**Finding the pressure that gives BiVO4 (I4_1/a) the wanted band gap**

At which pressure does the band gap of BiVO4 (I4_1/a) reach 1.66 eV, within 0.04 eV? We answer this with r2SCAN calculations in the unnamed code. We can run calculations at -2, -1, 0, 0.9, 1.8, 2.1, 9, 22.5 and 30 GPa, and at no other settings.

We start at 0 GPa, which gives 2.46 eV. The result lies above the target. To learn which way to go, we add a run at 9 GPa, which gives 2.22 eV. From a linear estimate based on the last two runs, the target lies at about 30.00 GPa. Running at 30 GPa, the nearest available setting, yields 1.66 eV. This meets the tolerance, and the search ends here, having taken three runs in total.